Which of 15 crystals of space group P3m1 that contain sulfur has a band gap of 0.92 eV, within 0.06 eV? The band gap is calculated for one candidate at a time, with PBEsol in the unnamed code. For each candidate, the formation energy is already available from earlier calculations.

```
candidate,formation energy (eV/atom)
Zn3HgSe2S2,-0.58
Zn5CdSe2S4,-0.73
MgZn5Se2S4,-0.86
Zn3TeS2,-0.62
AgGaS2,-0.42
Mg3Cu3SeS5,-0.72
Zn5HgS6,-0.70
Hg4Se3S,-0.20
MgHg3S3O,-0.56
Cu6TeSeS4,-0.16
AlAgS2,-0.74
Zn3HgS4,-0.65
Hg6Se5S,-0.20
Cd4Se3S,-0.58
Zn2Cd2TeS3,-0.56
```

Earlier results indicate that, for crystals of space group P3m1 that contain sulfur, the band gap is mostly smaller where the formation energy is higher. The choice of candidates follows this pattern.

For Zn3HgSe2S2, the first candidate, the calculated band gap is 0.71 eV. To bring the value up, the search moves to a lower formation energy. With -0.65 eV/atom, Zn3HgS4 is chosen, and it gives 0.83 eV. A linear estimate from the last two results places the target near a formation energy of -0.70 eV/atom. The closest remaining candidate is Zn5HgS6 (-0.70 eV/atom), which yields 0.96 eV. This crystal is the one that was looked for, and the search ends here.